To identify a crystal with an ionisation energy of 6.5 eV (tolerance 0.2 eV) among 10 films that contain silicon, PBEsol calculations were run in VASP for one candidate at a time. Values of the band gap from earlier calculations are given for all candidates in the table that follows.

| candidate | crystal structure | film | band gap (eV) |
|---|---|---|---|
| SiGeO4(001) | P2_1/c | 9.4 Å | 2.6 |
| ZnSiCS(11-20) | – | 8 Å, S at the surface | 0.7 |
| Ca4SiGe(101) | P4/mmm | 8.2 Å | 0.8 |
| ZnSiN2(11-20) | R3m | 6.1 Å | 1.4 |
| TiSiC2(11-20) | R3m | 7.9 Å | 0.7 |
| CaMgSi(010) | – | 9 Å, Mg at the surface | 0.3 |
| Si4GeSn(010) | Imm2 | 12.0 Å, H-capped | 0.4 |
| SiGe2Sn3(11-20) | P3m1 | 6.4 Å, H-capped | 1.0 |
| SiO2(110) | I-42d | 7.1 Å | 3.6 |
| ZnSiP2(110) | I-42d | 5.7 Å | 0.2 |

Candidates were selected using the trend found earlier for films that contain silicon: a larger band gap mostly came with a higher ionisation energy.

1. For SiO2(110), the first crystal calculated, the result was 8.1 eV.
2. The result was too high, so a crystal with a smaller band gap was chosen next: SiGeO4(001), with a band gap of 2.6 eV. It gave 7.2 eV.
3. From the last two results, a straight line indicated a band gap of about 1.8 eV. Of the crystals not yet calculated, ZnSiN2(11-20) (1.4 eV) was closest and gave 5.7 eV.

No further candidate was calculated. Taken together, the results and the search rule indicated band gap between 1.4 eV and 2.6 eV for the wanted crystal, yet no untried candidate had a value there. Of all the results, that of SiGeO4(001) came closest, with 7.2 eV.